Exercise: at which biaxial strain in the (0001) plane does the maximum zone-centre phonon frequency without LO shift of WSe2 (P6_3/mmc) reach 301 cm⁻¹, within 1 cm⁻¹? Calculations with PET-MAD-S 1.6+D3(BJ) in UPET answer this. The available settings are limited to 0, +1, +2 and +3 %.

At 0 %, the first run gives 313 cm⁻¹. An end setting was used first and its value is too high. Only one side is left to search, and +1 % comes next, with 309 cm⁻¹. The last two runs, joined by a straight line, meet the target at about +3.0 %. At +3 %, the nearest setting, the result is 301 cm⁻¹. Within tolerance at +3 %, with 301 cm⁻¹. Total: three runs.